For Th2BrN2Cl (P2_1/m), the biaxial strain in the (001) plane is sought at which the strain normal to the plane equals 2.37 % to within 0.20 %. The runs are done with MACE-MPA-0 in MACE 0.3.16. Runs are available only at -3, -1.5, +1.5 and +3 %.

A first calculation at +1.5 % yields −0.92 %. So far the value was too low. The next setting, −3 %, lies on the side indicated by the fact that a crystal that is stretched in a plane usually gets thinner across it. Its result was 2.29 %. This lies within the tolerance of the target, so the search ends.